At which pressure does Na4SiGeO6 (Cm) attain a density of 3.22 g/cm³ (tolerance 0.02 g/cm³)? This is addressed with PBE calculations performed in Quantum ESPRESSO 7.5. Calculations are available only at the following settings: 0, 3, 6 and 9 GPa.

Starting at 0 GPa, the calculation returns 2.86 g/cm³.

It is known that pressure raises the density. As the value so far is too low, the search moves to 3 GPa, which gives 3.00 g/cm³.

Taking the last two results as linear gives about 7.7 GPa for the target. The nearest available setting is 9 GPa, with 3.23 g/cm³.

This lies within the tolerance, and the search ends.

The following table gives each run described above, in the order in which it was made.

```
pressure (GPa)  density (g/cm³)
0                          2.86
3                          3.00
9                          3.23
```